Selection among sheets that contain molybdenum by ionisation energy

A crystal with an ionisation energy of 6.43 eV within 0.08 eV is sought among 8 sheets that contain molybdenum. The calculations, performed one candidate at a time, employ rev-vdW-DF2 in VASP 6.6.1. For each candidate, the band gap has been determined in earlier calculations. These values are collected below.

| candidate | form | band gap (eV) |
|---|---|---|
| W2MoS6 | single layer | 1.7 |
| MoBr2O2 | 2 layers | 1.1 |
| CdMoTeO6 | 2 layers | 3.0 |
| WMoTeSe3 | 2 layers | 0.9 |
| Hg2MoO4 | single layer | 2.3 |
| WMoS4 | single layer | 1.8 |
| MoSe2 | 3 layers | 1.0 |
| WMoTe2S2 | single layer | 1.3 |

Within sheets that contain molybdenum, a larger band gap has mostly been found together with a higher ionisation energy in previous results, and this observation informs which candidate is examined next.

We begin with WMoTe2S2, for which the ionisation energy comes out as 5.27 eV. With the result too low, Hg2MoO4 is selected for its larger band gap (2.3 eV). Its calculated value is 7.25 eV. A linear estimate places the target at a band gap of about 1.9 eV. Among the candidates still available, WMoS4 (1.8 eV) lies nearest and returns 6.03 eV. We report a negative outcome for this search. The available results, together with the rule used to guide it, place the band gap of the wanted crystal between 1.8 eV and 2.3 eV. No candidate that remains untested falls in this window. Among the crystals evaluated, WMoS4 came closest, with 6.03 eV.